For Ge (diamond), the mean nearest-neighbour distance depends on shear strain between [110] and [001]. The aim is a value of 2.4595 Å, within 0.0010 Å. The calculations are done with r2SCAN-L in VASP. The settings at which a calculation may be performed are restricted to 0, +1.2, +2.4 and +3.6 %.

Start at 0 %. The result is 2.4743 Å.

The first run used a setting at one end of the range. Its result was too high. Only settings on one side remain. The next run uses +1.2 %. It gives 2.4663 Å.

A linear estimate from the last two runs points to about +2.2 %. The run at +2.4 % is the nearest possible. Its value is 2.4599 Å.

The target is met within the tolerance. That ends the search after three runs.

The next table gathers the runs. Each row is one run, in the order it was made.

| strain (%) | mean nearest-neighbour distance (Å) |
|---|---|
| 0 | 2.4743 |
| 1.2 | 2.4663 |
| 2.4 | 2.4599 |